The question addressed here is at which shear strain between [100] and [001] the minimum direct gap of Ba2CdS3 (Pnma) comes to 1.88 eV, allowing a deviation of 0.01 eV. Calculations with rev-vdW-DF2, run in CP2K 2026.2, are used to answer it. Calculations in this data set can be run only at 0, +1.8, +3.6 and +5.4 %, and no intermediate settings are available.

The first run, at 0 %, gives 1.98 eV. The search began at one end of the settings, where the result turned out too high. Only one direction was left open after that, and the following run, at +1.8 %, gave 1.96 eV. Moving in the same direction as before, since the previous step fell short, the next run at +5.4 % yields 1.88 eV. With this the search was complete, since the result is within the tolerance.